**Finding the strain along [0001] under uniaxial stress at which MnCoO3 (R-3) reaches a target transverse strain**

The question addressed here is which strain along [0001] under uniaxial stress brings the transverse strain of MnCoO3 (R-3) to −1.0 %, to within 0.1 %, and it is answered by a series of PBEsol calculations with VASP 6.6.1. Only the settings -3, -1.5, +1.5 and +3 % are admissible in the runs, which means that the search proceeds over these values alone.

The first run, at −1.5 %, gives 0.5 %. As the current result is too high and a crystal that is stretched in one direction usually shrinks across it, the search continues on the side this indicates, with +1.5 %. That run gives −0.5 %.

Drawing a straight line through the two most recent results, we estimate that the target is reached near +3.0 %. We therefore run at +3 %, the closest available setting, and obtain −0.9 %. The target of −1.0 % is thus met within the tolerance, which concludes the search.